The aim is to find, among 14 crystals of two elements, a crystal whose maximum zone-centre phonon frequency without LO shift is 326.52 cm⁻¹ within 10.00 cm⁻¹. Each candidate is calculated in turn with optB88-vdW in SIESTA. The known mean atomic masses of the candidates are listed below.

```
candidate     structure  mean atomic mass (u)
ZrC           rock salt                  51.6
NaBi             P4/mmm                 116.0
K2Te       antifluorite                  68.6
MgI2          CdI2 type                  92.7
NiPt3        Cu3Au type                 161.0
Al2Ru            I4/mmm                  51.7
AlRu          CsCl type                  64.0
Na2Te      antifluorite                  57.9
TaAl3            I4/mmm                  65.5
TaSe2         CdI2 type                 113.0
HfS2          CdI2 type                  80.9
PbTe          rock salt                 167.4
OsSi              P2_13                 109.2
Si3Ge            P2_1/m                  39.2
```

Among crystals of two elements, a higher mean atomic mass mostly goes with a lower maximum zone-centre phonon frequency without LO shift, according to earlier results. The choice of candidate follows this. The first calculation, for Si3Ge, gives 487.75 cm⁻¹. That is too high, so a crystal with a higher mean atomic mass comes next: HfS2, with 80.9 u. It gives 328.54 cm⁻¹. This crystal meets the target within the tolerance, which ends the search.